The aim is to identify, among 9 films that contain tin, one with an ionisation energy of 6.1 eV (within 0.1 eV), calculating candidates one after another with TPSS in VASP 6.6.1. Prior to computing the properties, each structure was relaxed with PBE.

The band gap of each candidate, known from earlier calculations, is listed in the following table.

```json
[
  {"candidate": "Hf2Sn3O10(110)", "crystal structure": "–", "film": "7 Å, Hf at the surface", "band gap (eV)": 1.878},
  {"candidate": "SrSnN2(100)", "crystal structure": "P4/nmm", "film": "8.0 Å", "band gap (eV)": 0.246},
  {"candidate": "SnS2(001)", "crystal structure": "Fd-3m", "film": "13.2 Å", "band gap (eV)": 0.953},
  {"candidate": "SnPb2S3(010)", "crystal structure": "P2_1/m", "film": "4.2 Å", "band gap (eV)": 1.728},
  {"candidate": "SiSn(100)", "crystal structure": "Pmma", "film": "10.5 Å, H-capped", "band gap (eV)": 0.938},
  {"candidate": "SnO2(110)", "crystal structure": "–", "film": "7 Å, Sn at the surface", "band gap (eV)": 1.655},
  {"candidate": "Ge2SnTe3(010)", "crystal structure": "Cm", "film": "4.3 Å", "band gap (eV)": 0.714},
  {"candidate": "SnC(11-20)", "crystal structure": "wurtzite", "film": "5.4 Å, H-capped", "band gap (eV)": 3.014},
  {"candidate": "Zr2SnO6(010)", "crystal structure": "–", "film": "8 Å, Sn at the surface", "band gap (eV)": 1.833}
]
```

Earlier results for films that contain tin show that those with a larger band gap mostly have a higher ionisation energy. This trend guided the choice of candidates.

1. Calculation starts with SnO2(110), which gives 6.8 eV.
2. As the value is above the target, SiSn(100) is chosen next for its smaller band gap of 0.938 eV, and it gives 4.6 eV.
3. Since the value is below the target, the next choice is SnS2(001), whose band gap is larger at 0.953 eV. The result is 6.0 eV.

At 6.0 eV, SnS2(001) meets the target, which completes the search after three runs.